We search for the biaxial strain in the (0001) plane that sets the band gap of Al2In3P5 (R3m) to 1.108 eV within 0.007 eV. Each run uses PBE in Quantum ESPRESSO 7.5. Calculations are available only at -1.2, 0, +1.2 and +2.4 %.

The initial setting is 0 %. It yields 1.156 eV. This is above the target. We probe a second setting, +1.2 %, to find the trend. The result is 1.105 eV. With this result inside the tolerance, the search stops. By interpolation, the setting for exactly 1.108 eV is about +1.13 %.